The aim is to find a crystal among 14 films that contain chlorine whose electron affinity is 0.78 eV, accurate to 0.10 eV. Candidates are run one at a time with r2SCAN in VASP. Earlier calculations give the following mean nearest-neighbour distances for the candidates.

```
candidate        crystal structure    film  mean nearest-neighbour distance (Å)
CsCrCl3(100)                  C2/m  18.6 Å                                 2.64
BaCl2(001)                    Pnma  18.7 Å                                 3.09
CaBrCl(110)                   P2/m  10.6 Å                                 2.75
MgCdAsCl(11-20)               P3m1   4.4 Å                                 2.46
CaCl2(001)                    Pnnm   4.1 Å                                 2.63
CsCl(001)                rock salt   3.5 Å                                 3.50
RbK2Cl3(010)                  Immm  12.7 Å                                 3.16
CsICl2(10-10)                 R-3m   7.2 Å                                 2.80
SrCl2(110)                fluorite   7.3 Å                                 2.96
PbClF(11-20)              P6_3/mmc   6.4 Å                                 2.52
TlCl(001)                rock salt  15.8 Å                                 3.09
Na3BrCl2(110)               I4/mmm  11.4 Å                                 2.79
RbFeCl3(10-10)            P6_3/mmc  12.2 Å                                 2.64
KClO3(010)                  P2_1/m   8.4 Å                                 1.73
```

In earlier work on films that contain chlorine, the electron affinity has generally been smaller where the mean nearest-neighbour distance is larger, so we pick candidates with that in mind.

The first candidate is RbFeCl3(10-10), and its electron affinity comes out as 3.80 eV. The result is too high. Choosing a larger mean nearest-neighbour distance, we take CsCl(001), whose mean nearest-neighbour distance is 3.50 Å, and get 0.73 eV. This is the crystal in question, found after two runs.